The question is which biaxial strain in the (001) plane brings the Fermi velocity of CuO (P4_2/mmc) to 2.77 ×10⁵ m/s, within 0.01 ×10⁵ m/s. Each run uses optB86b-vdW in VASP 6.6.1. The structures used here were relaxed with PBE in advance. Runs can be made at -4.5, -3, -1.5 and 0 % and at no other settings.

The first run, at −3 %, gives 2.81 ×10⁵ m/s. The value exceeds the target, and the right direction is not yet clear. At −1.5 %, the result is 2.86 ×10⁵ m/s.

The last two runs, joined by a straight line, point to about −4.2 %. −4.5 % is the closest available and gives 2.77 ×10⁵ m/s. That is close enough to 2.77 ×10⁵ m/s, within tolerance, so no further run is made.